For YO (zinc blende), runs with PBEsol in GPAW search for the biaxial strain in the (110) plane that brings the mean nearest-neighbour distance to 2.239 Å, within 0.002 Å. At settings other than -2, -1, 0, +1 and +2 %, no runs can be done.

The search begins at 0 %, with a result of 2.257 Å. So far the result is too high. Because stretching a crystal usually moves its atoms apart, the search turns to -1 %. The run there gives 2.247 Å. From the last two results, a straight line suggests roughly -1.8 %. The nearest choice is -2 %, which gives 2.239 Å. The target of 2.239 Å is met within the tolerance, and the search is complete after three runs.